A wanted density within a set of crystals that contain ruthenium

Using VASP 6.6.1 with OFR2, we calculate the density of one candidate at a time until one of the 11 crystals that contain ruthenium comes within 0.40 g/cm³ of 9.76 g/cm³. To guide the search we use the mean atomic mass, already known for each candidate and listed below.

```
candidate     structure  mean atomic mass (u)
RuO2             rutile                  44.4
Ni3Ru        Cu3Au type                  69.3
RuGe               Pnma                  86.8
CuRu5             P-6m2                  94.8
Pd3Ru        Cu3Au type                 105.1
AlRu          CsCl type                  64.0
VRu           CsCl type                  76.0
Pt3Ru        Cu3Au type                 171.6
TiAlCoRu          F-43m                  58.7
PtRu            WC type                 148.1
Ba3CaRu2Se9       P-3m1                  91.0
```

Among crystals that contain ruthenium, a higher mean atomic mass has mostly gone with a higher density in earlier results. This tells us where to look first. The search starts at RuO2, and the density we obtain is 7.11 g/cm³. The result is below the target, so the next candidate should have a higher mean atomic mass. We take AlRu, whose mean atomic mass is 64.0 u, and get 8.06 g/cm³. Drawing a straight line through the two latest results, we expect the target at a mean atomic mass of about 99.1 u. We take CuRu5, at 94.8 u, and obtain 11.91 g/cm³. A straight line through the last two results puts the target at a mean atomic mass of about 77.6 u. Of the candidates left, VRu comes nearest, with 76.0 u, and it gives 9.56 g/cm³. This crystal meets the target of 9.76 g/cm³ within the tolerance, so it is the one we were looking for. The search took four runs.